To find the biaxial strain in the (001) plane that gives ZnAl2P2I2 (C2) a band gap of 1.223 eV within 0.010 eV, I ran a series of PBE calculations with VASP. Only a fixed set of settings could be run, namely -2, -1, 0, +1 and +2 %.

A first run at 0 % resulted in 1.111 eV.

The result lay below the target, and with only one run the direction was unclear. A run at -2 % gave 1.221 eV. With this value inside the tolerance, I ended the search, having made two runs.